Target: a band gap of 4.0 eV, within 0.2 eV, among 12 crystals that contain carbon. Candidates are calculated one at a time with r2SCAN0 in VASP 6.6.1. Geometry relaxation was done separately, with PBEsol.

For each candidate the mean atomic mass is known in advance:

| candidate | structure | mean atomic mass (u) |
|---|---|---|
| Ge2SnC3 | P3m1 | 50 |
| HfC | zinc blende | 95 |
| Si2SnC3 | P3m1 | 35 |
| SiCO4 | I4_1md | 17 |
| CuCSN | P6_3mc | 30 |
| TiSiC2 | R3m | 25 |
| TiCO4 | F-43m | 21 |
| ZrSiC2 | R3m | 36 |
| SnC | zinc blende | 65 |
| TiSi3C4 | P3m1 | 23 |
| CaCN2 | R-3m | 20 |
| SiGeSnC3 | Cm | 43 |

For crystals that contain carbon, earlier results indicate that band gaps mostly fall as mean atomic masses rise. Candidates are chosen accordingly.

Candidate 1, Si2SnC3: band gap 2.4 eV. The value is too low. SiCO4, with a lower mean atomic mass of 17 u, comes next and gives 8.3 eV. The last two results, joined by a straight line, place the target near a mean atomic mass of 30 u. CuCSN, with 30 u, is closest of those left. Result: 3.9 eV. This crystal is the one sought. Search complete.